Crystals that contain lithium: screening by formation energy

The aim is to find, among 12 crystals that contain lithium, one with a formation energy of −1.06 eV/atom (tolerance 0.09 eV/atom). Candidates are calculated one by one using SevenNet-0 in SevenNet 0.13.0. Earlier calculations give the following values of volume per atom for the candidates:

```
candidate,structure,volume per atom (Å³)
LiLaTi2O6,Amm2,12.03
LiMnPd2,Heusler,14.42
Li2SnTe3,Cc,32.70
LiGa2Au,Heusler,16.39
Li2NbOsO6,R3,10.72
Li2GaPt,F-43m,14.09
Li3LaSbP,P3m1,20.65
Li2NbBiO6,C2/m,13.31
Li2CuAuO2,Fmmm,12.53
Li2TaSbO6,R-3,10.83
LiCuCl2,R-3m,16.71
CaLi2SiO4,I-42m,10.64
```

Earlier results for crystals that contain lithium show that those with a larger volume per atom mostly have a higher formation energy, and this guided the choice of candidates.

The first candidate is Li3LaSbP, with a formation energy of −0.92 eV/atom.

With the result too high, the next choice is LiCuCl2, which has a smaller volume per atom (16.71 Å³). The calculation gives −1.08 eV/atom.

As this is close enough to the target of −1.06 eV/atom, no further crystals were examined.